Which of 13 crystals of four elements has a Debye temperature of 631.3 K, within 20.0 K? We calculate the Debye temperature with SevenNet-0+D3(BJ) in SevenNet, one candidate at a time.

The following table lists the candidates together with their known mean atomic mass.

| candidate | structure | mean atomic mass (u) |
|---|---|---|
| KScSn2O6 | Amm2 | 41.75 |
| KLaSn2O6 | Amm2 | 51.14 |
| Sc2AsPO8 | I-4m2 | 26.98 |
| SrHf2PbO6 | Imm2 | 74.78 |
| Cd4Si3GeN8 | P1 | 44.91 |
| KLaTi2O6 | Amm2 | 36.97 |
| SrLi3ScTe4 | P-43m | 73.76 |
| HfTi2SiO8 | Immm | 35.86 |
| ZnAlAsSe | R3m | 61.56 |
| AlHgAsSe | R3m | 95.37 |
| Ba2NbAlO6 | Fm-3m | 49.05 |
| NaCeTi2O6 | Fm-3m | 35.48 |
| Mg2TiSiO6 | R3 | 22.06 |

Among crystals of four elements, a higher mean atomic mass has mostly gone with a lower Debye temperature in earlier results. This guides which candidate to try next.

The first candidate is Mg2TiSiO6, and its Debye temperature comes out as 751.4 K. This is too high, so we move to a crystal with a higher mean atomic mass: HfTi2SiO8, with 35.86 u. It gives 634.1 K. That is within the tolerance, so the search ends with this crystal.